### Screening crystals of space group R-3c for a target volume per atom

Which of 12 crystals of space group R-3c reaches a volume per atom of 9.37 Å³, within 0.50 Å³? To answer this, the volume per atom is computed with PET-MAD-S 1.6 in UPET for one candidate at a time. Already known for every candidate, the mean atomic mass is given in the following table.

\begin{tabular}{lr}
\hline
candidate & mean atomic mass (u) \\
\hline
LiNbSe3 & 67.35 \\
LiBiO3 & 52.78 \\
AlF3 & 20.99 \\
Ti2O3 & 28.75 \\
In2S3 & 65.16 \\
Ca4PdO6 & 32.98 \\
AlBO3 & 17.16 \\
NaMoO3 & 33.39 \\
BaCO3 & 39.47 \\
Ag2I3 & 119.29 \\
AlGaO3 & 28.94 \\
TiHgO3 & 59.29 \\
\hline
\end{tabular}

The choice is guided by earlier results for crystals of space group R-3c, where the volume per atom is mostly larger when the mean atomic mass is higher.

Starting the search, Ag2I3 is calculated first and gives 32.33 Å³.

This is too high, so the next candidate should have a lower mean atomic mass. The choice is AlGaO3, whose mean atomic mass is 28.94 u, and it gives 9.21 Å³.

Since the result lies within the tolerance around the target of 9.37 Å³, this crystal is the one sought, and the search is complete.